**The strain normal to the plane of ZrSiC2 (P3m1) as a function of biaxial strain in the (0001) plane**

The question here concerns ZrSiC2 (P3m1): for what biaxial strain in the (0001) plane is its strain normal to the plane equal to −0.4 %, within 0.1 %? I address it with PBEsol, as implemented in the unnamed plane-wave code. The available data are limited to the settings -1.6, -0.8, +0.8 and +1.6 %.

At −1.6 %, the starting point, the result is 0.8 %. It is known that a crystal that is stretched in a plane usually gets thinner across it. With the current value too high, this points me towards −0.8 %, where the result is 0.4 %. A linear estimate from the last two results places the target near +0.80 %. I therefore ran at +0.8 %, the closest setting available, which gives −0.4 %. That is close enough to −0.4 %, and the search is complete.